We want to find the pressure at which the Fermi velocity of ZrTiN2 (R-3m) comes to 6.91 ×10⁵ m/s, to within 0.05 ×10⁵ m/s, using PBE calculations in VASP 6.6.1. The available settings are 0, 5, 10 and 20 GPa, and any answer must come from this list.

A first run at 0 GPa yields 6.48 ×10⁵ m/s. The first run already used the setting at the end of the range, and its value came out too low. Only settings on one side remain, so the next run used 5 GPa, which gave 6.64 ×10⁵ m/s. A straight line through the last two runs reaches the target at about 13.4 GPa. The nearest setting available is 10 GPa, and it gives 6.79 ×10⁵ m/s. The last step went the right way but not far enough, so the next run is at 20 GPa, further on. It gives 7.05 ×10⁵ m/s. The search ends without a match. The target, 6.91 ×10⁵ m/s, falls between the results for the neighbouring settings 10 GPa and 20 GPa, and both lie outside the tolerance. We report 10 GPa, with 6.79 ×10⁵ m/s, as the closest. A linear interpolation suggests the target would be reached at about 14.6 GPa.